The question addressed here is which of 13 crystals of three elements has a formation energy of -0.83 eV/atom, within 0.10 eV/atom. The formation energy is calculated for one candidate at a time with PBE in VASP 6.6.1.

For all candidates, the mean atomic mass is available beforehand and appears in the table that follows.

| candidate | mean atomic mass (u) |
|---|---|
| GaAl3N4 (Cm) | 26 |
| NdFeP3 (Pbcm) | 59 |
| LiIn2Cu3 (P6_3/mmc) | 71 |
| RbCo9Au5 (P6_3/mmc) | 107 |
| Al2InP3 (Imm2) | 44 |
| Cr3MoO8 (Cmmm) | 32 |
| AlIn2N3 (I-4m2) | 50 |
| Ti3VSi8 (Cm) | 35 |
| TiWO4 (C2/m) | 49 |
| Li2MgBi (P4/mmm) | 62 |
| ReW6Mo (P-4m2) | 173 |
| NaNdO2 (I4_1/amd) | 50 |
| NbVNi (Amm2) | 68 |

Prior results for crystals of three elements suggest that the formation energy is mostly higher where the mean atomic mass is higher, and the search makes use of this relation. The initial candidate, Cr3MoO8, gives a value of -1.96 eV/atom. As the result is too low, NbVNi is chosen next, its mean atomic mass of 68 u being higher. It produces -0.18 eV/atom. The last two results, taken along a straight line, suggest a mean atomic mass near 55 u. Among those not yet calculated, NdFeP3 comes closest at 59 u. Its result is -0.77 eV/atom. This crystal thus satisfies the condition of the search, which ends here.